Take 10 crystals that contain hafnium. We look for an effective electron mass of 0.63 mₑ, with a tolerance of 0.01 mₑ. We calculate one crystal after another with PBE in GPAW 26.7.0.

Earlier calculations already give the band gap for each candidate. The table shows them.

```
candidate    structure  band gap (eV)
HfCdO3             R32           2.28
ZrHfO4            R-3m           3.42
HfSi2SnO8          P-1           2.60
HfGe5N8             Pm           1.44
BaSrHf2O6        I-42m           3.87
HfSiGe2O8          P-1           2.11
Sr7CaHf8O24      Pm-3m           3.75
HfZnO3             R3c           3.42
HfSiO4            P2_1           4.70
ZrHf4GeO12        I222           4.40
```

We can lean on earlier results for crystals that contain hafnium. In those, the effective electron mass is mostly larger where the band gap is larger. So we pick candidates with that in mind.

The search begins with HfSiO4. Its effective electron mass is 0.66 mₑ. The result is too high, so the next band gap should be smaller. ZrHf4GeO12 has 4.40 eV. It gives 0.65 mₑ. A linear estimate from the last two points says the band gap should be about 3.80 eV. The closest remaining candidate is Sr7CaHf8O24, with 3.75 eV. Its result is 0.49 mₑ. We fell short. So we pick BaSrHf2O6, which has a larger band gap of 3.87 eV. The result is 0.63 mₑ. That result falls inside the tolerance. The search ends here with this crystal, after four runs.